This entry determines, by calculations with rev-vdW-DF2 in CP2K 2026.2, the pressure that brings the volume per atom of HfPbSO2 (P4/mmm) to 15.753 Å³ within 0.080 Å³. The settings open to calculation are restricted to 0, 5, 10 and 15 GPa.

At 0 GPa, the starting point, the result is 17.364 Å³.
The search has so far produced a value that is too high. Because pressure lowers the volume per atom, it proceeds to 5 GPa, where the result is 16.703 Å³.
The straight line through the two most recent results meets the target at about 12.2 GPa. The nearest possible setting is 10 GPa, and it gives 16.162 Å³.
A straight line through the last two runs reaches the target at about 13.8 GPa. The nearest available setting, 15 GPa, gives 15.703 Å³.
This falls within the tolerance of the target, so the search ends.